# Looking through arsenic-doped crystals for a target value of maximum gap near the Fermi level

Goal: among 13 arsenic-doped crystals, find one with a maximum gap near the Fermi level of 0.52 eV (tolerance 0.04 eV). Each candidate is calculated separately in the unnamed code at the PBE level.

Listed here: change in volume per atom for every candidate, taken from earlier calculations.

```
candidate	crystal structure	defect	change in volume (%)
Cd6Te2SeS3	P31m	As-doped, cell of 36 atoms	0.45
MgS	rock salt	As-doped, cell of 32 atoms	1.34
Ga5InP6	Cm	As-doped, cell of 24 atoms	1.02
SiGe	P1	As-doped, cell of 48 atoms	0.40
Pb4TeSeS2	R3m	As-doped, cell of 32 atoms	-0.85
Cs3TeF	Pm-3m	As-doped, cell of 35 atoms	-0.26
ZnCd3SeS3	Pmm2	As-doped, cell of 32 atoms	0.79
Si3Ge2	C2/m	As-doped, cell of 40 atoms	0.28
Ga5InN6	P3m1	As-doped, cell of 36 atoms	4.32
SnPbTeS	R3m	As-doped, cell of 28 atoms	-1.74
HfTiNi2Sn2	Pmn2_1	As-doped, cell of 24 atoms	-1.64
GaAlP2	R3m	As-doped, cell of 28 atoms	0.93
TiSiC2	Cm	As-doped, cell of 40 atoms	3.27
```

Guide for the choice: in earlier results for arsenic-doped crystals, change in volume per atom and maximum gap near the Fermi level mostly rise together.

First candidate: As-doped SnPbTeS, with a maximum gap near the Fermi level of 0.25 eV.

The result is below target. Next comes As-doped Pb4TeSeS2, whose change in volume per atom is larger at -0.85 %, and it gives 0.29 eV.

A straight line through the last two results puts the target at a change in volume per atom of about 4.27 %. Nearest among those left is As-doped Ga5InN6 (4.32 %), which gives 0.58 eV.

By a straight-line estimate the target lies at a change in volume per atom of about 3.25 %. Next is As-doped TiSiC2 (3.27 %), the closest left: 0.54 eV.

This is the crystal that was looked for, so the search stops here.